The task is to find the share of S replaced by Se that gives SnS2 (single layer) a band gap of 1.58 eV. The result may differ from the target by 0.04 eV. Each run uses HSE06@PBE in GPAW. The structures used here were not relaxed with the same method. Their relaxation had been done with r2SCAN. The only settings that can be computed are 0, 37.5, 50, 75 and 100 %.

At 37.5 %, the first run gives 1.76 eV. This value is too high. One run does not show which way to go. A second run is therefore made at 0 %. It gives 2.45 eV. The last two runs define a straight line. That line meets the target at about 47 %. The next run is at the nearest available setting, 50 %, and gives 1.58 eV. This is within the tolerance of the target. The search stops here.